Searching crystals that contain scandium for a given band gap

Out of 11 crystals that contain scandium, we want the one with a band gap of 3.053 eV, within 0.100 eV. Candidates are calculated in turn with r2SCAN, using VASP.

Earlier calculations provide the mean nearest-neighbour distance for every candidate, listed in the following table.

| candidate | structure | mean nearest-neighbour distance (Å) |
|---|---|---|
| YSc2Al2N5 | C2/m | 2.13 |
| ScAl5N6 | C2/m | 2.00 |
| Sc2Al3In2N7 | R3m | 2.16 |
| Na3Sc3Ga2N6 | P-6 | 2.02 |
| ScAl2BiO6 | R3 | 1.95 |
| Ba2ScNbS6 | Fm-3m | 2.65 |
| ScInCu2O4 | P2/m | 1.91 |
| ScZn2PN4 | I-4 | 1.81 |
| Sc2TaNbO8 | I-4 | 1.94 |
| Sc5InN6 | Cmmm | 2.24 |
| Sc3Al3Ga3In2BN12 | P3 | 1.90 |

Among crystals that contain scandium, a larger mean nearest-neighbour distance has mostly gone with a smaller band gap in earlier results. That guides which candidate we try.

The first candidate is ScAl2BiO6, and its band gap comes out as 3.464 eV.

Too high. We move to a larger mean nearest-neighbour distance and take Na3Sc3Ga2N6, with 2.02 Å, which gives 0.173 eV.

Since that is too low, we choose ScAl5N6, with a smaller mean nearest-neighbour distance of 2.00 Å, and obtain 3.110 eV.

This is the crystal we were after, found after three runs.